Goal: find which of 14 crystals of space group C2/m comes to a longitudinal speed of sound of 6.42 km/s, within 0.20 km/s. I ran SevenNet-l3i5 in SevenNet, one candidate after another.

For each candidate, the volume per atom from earlier calculations is as follows.

```
candidate     volume per atom (Å³)
HfTiNb2C4                     11.4
Hf4Ti4C5                      14.0
Sc3In2N5                      12.2
Ni5Pt                         11.8
NaAu7O4                       18.0
LaGaAu2O4                     16.1
ZrHf2NbO8                     12.8
Al4CdSnO8                     11.5
Na6ZnAl2                      27.7
CoNi2Rh                       11.7
TaPb2SbS6                     25.0
CoRhIr2                       13.7
Fe2Ni5                        11.0
Rb2LuYMg8Sb8                  30.2
```

Among crystals of space group C2/m, a larger volume per atom has mostly gone with a lower longitudinal speed of sound in earlier results, so I let that guide which candidate to try.

For TaPb2SbS6, the first one I calculated, the longitudinal speed of sound is 3.40 km/s.

Since the result is below the target, I picked Sc3In2N5, with a smaller volume per atom of 12.2 Å³. Its result is 7.19 km/s.

The linear estimate from the last two points gives a volume per atom of about 14.8 Å³. Of the remaining crystals, Hf4Ti4C5 comes closest at 14.0 Å³, with 5.56 km/s.

Linear estimate: volume per atom of about 13.1 Å³. Nearest candidate left: ZrHf2NbO8 (12.8 Å³), result 6.54 km/s.

That is close enough to 6.42 km/s, so the search ends with this crystal.